**A mean nearest-neighbour distance to order: choosing from crystals that contain vanadium**

I had 12 crystals that contain vanadium and wanted one with a mean nearest-neighbour distance of 1.760 Å, give or take 0.040 Å. Using PBE in VASP 6.6.1, I calculated the mean nearest-neighbour distance for one candidate after another. Here is the mean atomic mass of each candidate, known in advance:

| candidate | structure | mean atomic mass (u) |
|---|---|---|
| Li2VSbO6 | P4/m | 28.3 |
| VCrMo4N6 | P3m1 | 47.6 |
| NbVO5 | Pmn2_1 | 32.0 |
| VCrO3 | R-3 | 30.2 |
| ZrVZn | Imma | 69.2 |
| V2CdC2 | P4mm | 47.7 |
| TiV2CrO8 | C2/m | 27.5 |
| TiVMn | Imma | 51.2 |
| ScNbVMo | Pm | 71.2 |
| VGaGeC | R3m | 51.3 |
| VAl | P4/mmm | 39.0 |
| VMnO4 | P2_1/c | 28.3 |

To pick the next candidate, I leaned on a pattern seen in earlier results for crystals that contain vanadium: where the mean atomic mass is higher, the mean nearest-neighbour distance is mostly larger as well.

The first candidate is VCrMo4N6, and its mean nearest-neighbour distance comes out as 2.122 Å.

That is too high, so next comes a crystal with a lower mean atomic mass: NbVO5, with 32.0 u. It gives 1.773 Å.

So this is the crystal the search was meant to find.